MoTe2 (P6_3/mmc): finding the biaxial strain in the (0001) plane that gives the wanted strain normal to the plane

Here we look for a biaxial strain in the (0001) plane that brings the strain normal to the plane of MoTe2 (P6_3/mmc) to -0.7 %. The tolerance is 0.2 %. The runs use LDA in CP2K. Only a fixed set of settings can be run: -3, -1.5, +1.5 and +3 %.

Our first setting is -1.5 %. It gives 0.9 %. With the value too high, we look to what we know: a crystal that is stretched in a plane usually gets thinner across it. This points to +3 %, which gives -1.6 %. A straight line through the last two runs reaches the target at about +1.4 %. The nearest available setting is +1.5 %. It gives -0.8 %. The search ends here, after three runs, since this result meets the target within the tolerance.